**A crystal with a chosen band gap among crystals of two elements**

Which of 11 crystals of two elements has a band gap of 0.22 eV, within 0.05 eV? The band gap is calculated for one candidate at a time with vdW-DF-cx in SIESTA. Each crystal structure had been relaxed with PBE+D3(BJ) beforehand.

The mean atomic mass of each candidate is already known and listed below.

```
candidate,mean atomic mass (u)
HfTe2 (CdI2 type),144.6
Sc2Te3 (R-3m),94.5
GaN (zinc blende),41.9
WTe2 (Pmn2_1),146.3
PdBi2 (I4/mmm),174.8
VTe2 (CdI2 type),102.0
GaN (rock salt),41.9
WSe2 (R3m),113.9
GaN (P6_3mc),41.9
PtTe2 (CdI2 type),150.1
HfS2 (CdI2 type),80.9
```

The choice of candidate follows a pattern seen earlier for crystals of two elements. Where the mean atomic mass is higher, the band gap is mostly smaller.

1. The calculation for VTe2, the first candidate, gives 0.00 eV.
2. The result is below the target. We turn to Sc2Te3, whose mean atomic mass is lower at 94.5 u, and obtain 0.22 eV.

This result lies within the tolerance, which identifies the crystal being searched for.